Value of share of Ca replaced by Sr giving a required longitudinal speed of sound for Ca3BiN (Pm-3m)

Sought: the share of Ca replaced by Sr at which Ca3BiN (Pm-3m) has a longitudinal speed of sound of 4.387 km/s, within 0.040 km/s. Calculated with PBEsol in VASP 6.6.1. The settings open to calculation are 0, 33.3, 66.7, 83.3 and 100 %, and no others.

At 33.3 % the result is 4.677 km/s. The result lies above the target, and a single run gives no direction. The run at 66.7 % gives 4.387 km/s. That is close enough to the target, so the search stops here.